The question here is at which biaxial strain in the (010) plane the band gap of MgZnO2 (Pm) reaches 1.697 eV, within 0.002 eV. We answer it with PBEsol calculations in Quantum ESPRESSO 7.5. The settings available for a run are -1, 0, +1 and +2 %, and nothing in between.

To begin, we calculate at 0 %. The result is 1.694 eV. Since the result falls short and a single run shows no direction, we check +2 % as well. There the value is 1.551 eV. We reverse the direction of the search and run at -1 %. There the value is 1.702 eV. No available setting meets the target. Neighbouring settings -1 % and 0 % bracket 1.697 eV, yet both results fall outside the tolerance. Of the two, 0 % comes closest at 1.694 eV, and linear interpolation puts the target near -0.4 %.